Search over biaxial strain in the (10-10) plane for a prescribed mean nearest-neighbour distance in AlInO3 (P6_3/mmc)

The aim is to find the biaxial strain in the (10-10) plane at which the mean nearest-neighbour distance of AlInO3 (P6_3/mmc) equals 1.9619 Å to within 0.0010 Å. Calculations were performed with PBE in the unnamed plane-wave code. Within this data set, the setting takes the values -1, 0, +1 and +2 % only.

The search starts at 0 %, with a result of 1.9580 Å. The value obtained so far is too low, and stretching a crystal usually moves its atoms apart. The search therefore moved to +2 %, where the result is 1.9651 Å. The last two results, connected by a straight line, meet the target at about +1.1 %. At +1 %, the closest available setting, the result is 1.9613 Å. The deviation from the target of 1.9619 Å is within the tolerance, and the search ends after three runs.